This search finds the strain along [0001] under uniaxial stress for which ScAlInN3 (P3m1) reaches a minimum direct gap of 3.24 eV, with a tolerance of 0.01 eV. Runs use HSE03 in VASP 6.6.1. Structural relaxation was done separately, with PBEsol, before these runs. Runs are possible only at 0, +1, +2 and +3 %.

Starting at 0 % gives 3.32 eV.

The first run already used a setting at the end of the range, and its value came out too high. That leaves only the settings on one side of it, so the next run uses +1 %. It gives 3.24 eV.

With this result inside the tolerance, the search ends. It took two runs.